Which of 12 crystals of four elements has a Young's modulus of 258.70 GPa, within 10.00 GPa? The Young's modulus is determined for one candidate at a time with UPET using PET-OMat-S.

The volume per atom of each candidate is known from earlier calculations and is listed in the following table.

\begin{tabular}{lr}
\hline
candidate & volume per atom (Å³) \\
\hline
NbAlWC (P-3m1) & 14.2 \\
Fe2Ni2AsP (R-3m) & 12.5 \\
ScAl2InN4 (R3m) & 10.3 \\
Al3In3As4P2 (Cm) & 25.4 \\
Ga5InAs5P (Cm) & 24.2 \\
Mn3CoNi2P3 (Amm2) & 11.3 \\
ZnFeC2O6 (R-3) & 10.0 \\
HfTaVC3 (P3m1) & 10.9 \\
MgCu2SnTe4 (I-4) & 30.7 \\
LaNbCoAu (Amm2) & 21.2 \\
GaInAg2Te4 (Aem2) & 33.6 \\
Zr7HfC6N2 (C2/m) & 12.8 \\
\hline
\end{tabular}

Earlier results for crystals of four elements show that those with a larger volume per atom mostly have a lower Young's modulus, and this trend guided the choice of candidates. The first calculation, for Ga5InAs5P, returns 89.13 GPa. Because the last value is too low, NbAlWC is chosen next for its smaller volume per atom of 14.2 Å³, yielding 256.14 GPa. This crystal is therefore the one that was sought, and the search ended there.